The ionisation energy of ZrSnS4 (single layer) depends on the biaxial strain in its plane. We look for the setting that gives 6.640 eV, within 0.007 eV. Each run uses PBEsol in GPAW. PBE provides the relaxed structures. The calculations here start from them. The runs exist for -1, -0.5, 0, +0.5 and +1 %, and for no other settings.

We start at 0 %. The result is 6.574 eV.

The value is too low. One run does not show which way to go, so we try +1 %. It gives 6.645 eV. That is close enough to 6.640 eV, and we stop here after two runs.